The aim here is to find which of 11 crystals that contain molybdenum has a mean nearest-neighbour distance of 2.710 Å within 0.030 Å, calculating the mean nearest-neighbour distance with MACE-MPA-0 in MACE 0.3.16 for one candidate at a time.

Known values of the mean atomic mass for all candidates are collected in the following table.

| candidate | structure | mean atomic mass (u) |
|---|---|---|
| Nb2MoN3 | Immm | 54 |
| WMo2Si6 | C222 | 60 |
| MnNi2Mo | Pmmm | 67 |
| Ag6Mo | Fm-3m | 106 |
| Ba2TiMoS6 | P-3m1 | 61 |
| Li3ScMo2As2O14 | P-1 | 29 |
| MoSiGe | P4/mmm | 66 |
| TiMo5 | P2/m | 88 |
| Ta2Mo2CN | I-4m2 | 97 |
| Ti2MoSi4Ge2 | C222 | 50 |
| Mo3P2C | R32 | 60 |

For crystals that contain molybdenum, previous results indicate that the mean nearest-neighbour distance is mostly larger when the mean atomic mass is higher, and the search made use of this.

1. For MoSiGe, the first candidate, the calculated mean nearest-neighbour distance is 2.636 Å.
2. Since the result lies below the target, the next candidate has a higher mean atomic mass. It is MnNi2Mo, at 67 u, and it gives 2.520 Å.
3. The result for MnNi2Mo moved away from the target, against the rule of thumb, so the mean atomic mass is evidently not all that counts. The search goes on. To raise the value, the search moves to a higher mean atomic mass and takes TiMo5 (88 u), which gives 2.716 Å.

That matches 2.710 Å within the tolerance, so this crystal is the one being looked for.